The electron affinity of films with (110) faces and the choice of a crystal

Which of 12 films with (110) faces reaches an electron affinity of 4.09 eV, within 0.10 eV, is settled by calculation. With HSE06@PBE in GPAW 26.7.0, the candidates are treated one at a time. The geometry of each crystal comes from an earlier relaxation with PBEsol, which is a different method from the one used here. Earlier calculations give the band gap of every candidate. These values are collected in the following table.

| candidate | crystal structure | film | band gap (eV) |
|---|---|---|---|
| RbH(110) | rock salt | 16.8 Å | 3.12 |
| CdS(110) | zinc blende | 18.5 Å | 2.27 |
| RbCl(110) | CsCl type | 13.7 Å | 5.56 |
| Cs2RbI3(110) | I4/mmm | 15.1 Å | 4.84 |
| Na4H3F(110) | P4/mmm | 4.7 Å | 4.10 |
| MgSiN2(110) | I-42d | 4.9 Å | 3.27 |
| Ga2AsP(110) | I-42d | 5.9 Å | 0.86 |
| ZnSe(110) | zinc blende | 12.0 Å | 2.74 |
| AlGaO3(110) | C2/m | 5.8 Å | 4.77 |
| Be3Te2O(110) | – | 12 Å, O at the surface | 1.37 |
| CsSrCl3(110) | Cmcm | 8.3 Å | 6.11 |
| Cs2SiF6(110) | Fm-3m | 12.5 Å | 8.59 |

Among films with (110) faces, a larger band gap has mostly gone together with a smaller electron affinity in earlier results, and the search makes use of this. We begin with RbCl(110) and obtain 0.93 eV. This is too low, so the next candidate should have a smaller band gap: Be3Te2O(110), with a band gap of 1.37 eV. It gives 3.53 eV. The value falls short, so we pick Ga2AsP(110), whose band gap is smaller at 0.86 eV. It yields 4.69 eV. After three runs, the search stops here with nothing found. Read together with the rule that guided the choice of candidates, the results place the band gap of the wanted crystal between 0.86 eV and 1.37 eV. No candidate that remains untried has a band gap in that interval, and the nearest value obtained was 3.53 eV, for Be3Te2O(110).